## Strain along [110] under uniaxial stress as a means of setting the band gap of GaIn3P4 (P-43m)

For GaIn3P4 (P-43m), we seek the strain along [110] under uniaxial stress that brings the band gap to 0.844 eV, allowing a deviation of 0.007 eV. The values come from Quantum ESPRESSO 7.5 calculations with PBE+D3(BJ). For the structures themselves, a prior relaxation with PBEsol was used. Calculations are available at -3.6, -2.4, -1.2 and 0 % and at no other settings.

A first calculation is made at −1.2 % and returns 0.808 eV. This is too low. Since a single run does not show in which direction to move, a second run is made at −2.4 %. It gives 0.764 eV.

A straight line through the last two runs reaches the target at about −0.2 %. The nearest available setting is 0 %, which gives 0.840 eV. The target of 0.844 eV is thereby met within the tolerance, after three runs in all.